Target: a mean nearest-neighbour distance of 3.080 Å (tolerance 0.006 Å) for RbAgI2 (P-3m1), to be reached by adjusting the pressure. Method WC, code SIESTA 5.4.2. Calculations are limited to 0, 1, 2, 3 and 4 GPa.

At 0 GPa, the result is 3.196 Å.

Pressure usually brings the atoms closer together. With the value too high, 1 GPa is the next setting, and it yields 3.159 Å.

A linear estimate from the last two runs puts the target near 3.1 GPa. The next run is at 3 GPa, the closest setting available, and gives 3.099 Å.

From the last two runs, a linear estimate gives roughly 3.6 GPa. The closest setting that can be used is 4 GPa. It yields 3.076 Å.

This is within the tolerance, and the search ends after four runs.